Which of 13 crystals of space group Cmmm has a Debye temperature of 297.0 K within 9.0 K? Candidates are calculated one at a time with PET-OMat-S in UPET 0.3.1.

Candidate mean nearest-neighbour distances from earlier calculations are tabulated below.

```
candidate	mean nearest-neighbour distance (Å)
ZrHfNb2N4	2.24
AlMo	2.70
Al2CoNi	2.48
Pb4TeSeS2	3.08
MnSiO4	1.82
V3Mn	2.46
TaW3	2.75
VPbO4	1.99
Hf4TiCrN6	2.17
YNbO4	2.05
W2TeS6O3	2.17
TaNbMo2	2.77
NbAl	2.83
```

The choice of candidate follows a trend seen in earlier results for crystals of space group Cmmm. There, a larger mean nearest-neighbour distance mostly comes with a lower Debye temperature. The search starts with Hf4TiCrN6, which gives 527.9 K. The last value is too high. Moving to a larger mean nearest-neighbour distance, the next candidate is TaNbMo2, with 2.77 Å. It gives 297.6 K. The target of 297.0 K is met by this crystal, and the search stops here.